Searching crystals of two elements for a given effective electron mass

Among 15 crystals of two elements, the goal is an effective electron mass of 0.437 mₑ, within 0.030 mₑ. Candidates are calculated individually with r2SCAN using the unnamed code. For each candidate we already have the minimum direct gap from earlier calculations:

```
candidate     structure  minimum direct gap (eV)
Cu2S           P4_32_12                    1.115
InP            wurtzite                    1.098
Ta2O5              Pbam                    3.555
Li2S       antifluorite                    4.958
Si11Sn               R3                    1.134
Be3P2              Ia-3                    1.221
GeO2           P4_12_12                    4.199
ZrS2             Pca2_1                    1.458
Ta2O5              Pmmn                    3.513
RbI           rock salt                    4.450
TiO2             P6_222                    3.988
GeO2             rutile                    2.514
HfO2           P4_2/nmc                    5.336
Ga2O3              C2/m                    3.052
Y2Se3              Immm                    2.231
```

Earlier results for crystals of two elements suggest that a larger minimum direct gap usually goes with a larger effective electron mass, and we use that to guide the choice. For the first calculation I took TiO2. The result is 1.203 mₑ. This is too high. Going to a smaller minimum direct gap leads to InP, at 1.098 eV, which gives 0.081 mₑ. The linear estimate from the last two results is a minimum direct gap of roughly 2.015 eV. Y2Se3, with 2.231 eV, is the closest of those left, and its result is 0.436 mₑ. That is within tolerance, so this crystal is the answer to the search.